Here the question is which crystal among 13 crystals of space group Pm that contain phosphorus reaches a longitudinal speed of sound of 3.73 km/s, within 0.10 km/s. We calculate the longitudinal speed of sound candidate by candidate with MACE-MPA-0 in MACE. For each candidate we already know the mean atomic mass, as listed below.

| candidate | mean atomic mass (u) |
|---|---|
| In6As4PN | 86.1 |
| Ga3In5Sb4P4 | 87.1 |
| Al5InP4N2 | 33.5 |
| AlGaSbP | 62.4 |
| Al3Ga2InP6 | 43.4 |
| Al4Sb2AsP | 57.2 |
| Li10PNCl4 | 16.0 |
| Al2In2SbP3 | 62.3 |
| GaIn3SbAs2P | 89.6 |
| Al2In2BiP3 | 73.2 |
| In3AsPN | 77.4 |
| GaIn3Sb3P | 101.3 |
| Al2In2AsP3 | 56.4 |

The choice of candidates is guided by earlier results for crystals of space group Pm that contain phosphorus, in which a higher mean atomic mass mostly comes with a lower longitudinal speed of sound.

The first candidate is AlGaSbP, and the calculation gives 5.12 km/s. Since we are above the target, the next candidate should have a higher mean atomic mass. We choose GaIn3SbAs2P, whose mean atomic mass is 89.6 u, and get 4.00 km/s. A straight line through the last two results puts the target at a mean atomic mass of about 96.2 u. Nearest remaining: GaIn3Sb3P (101.3 u), which gives 3.70 km/s. This matches the target of 3.73 km/s, so the search stops after three runs.